# Tuning the volume per atom of WMoP2I2 (Pmc2_1) through the biaxial strain in the (010) plane

To find the biaxial strain in the (010) plane at which WMoP2I2 (Pmc2_1) attains a volume per atom of 21.36 Å³, within 0.08 Å³, we performed a series of r2SCAN+D3(BJ) calculations with VASP 6.6.1. Since runs are possible only at -4.5, -3, -1.5 and 0 %, the answer is restricted to these values.

The first calculation, at 0 %, gives 22.45 Å³. It is known that stretching a crystal usually gives it more volume. As the current result was too high, this pointed to -1.5 % as the next setting, and the run there gave 21.93 Å³. From a linear estimate through the previous two runs, the target should lie at about -3.1 %. The closest setting that can be used is -3 %, and it gives 21.36 Å³. This is close enough to the target of 21.36 Å³ to fall within the tolerance, which ended the search.